The question is at which thickness of a film with (100) faces the work function of NbAsP (C2/m) reaches 4.75 eV, within 0.01 eV. I answer it with LDA calculations in SIESTA. The structures come from an earlier relaxation with PBE, not with the method used here. I can run the calculations at 4, 8, 12.1 and 16.1 Å and at no other settings.

I start at 8 Å and get 4.72 eV. That falls short of the target, but one run alone does not show which way to go. At 12.1 Å I get 4.75 eV. That result is close enough to 4.75 eV, and the search ends after two runs.